Exercise: at which thickness of a film with (100) faces does the ionisation energy of ZrSiO4 (I-4m2) reach 5.38 eV, within 0.10 eV? We answer this with PBEsol calculations in Quantum ESPRESSO. Consider only 3.7, 5.6, 7.4 and 9.3 Å, since runs at any other setting are not possible here.

We begin at 5.6 Å and obtain 5.90 eV.

This is too high. One run does not show which direction lowers the value, so a second run is made at 9.3 Å. It gives 5.43 eV. The result is within the tolerance of the target value, so no further run is needed. The search took two runs.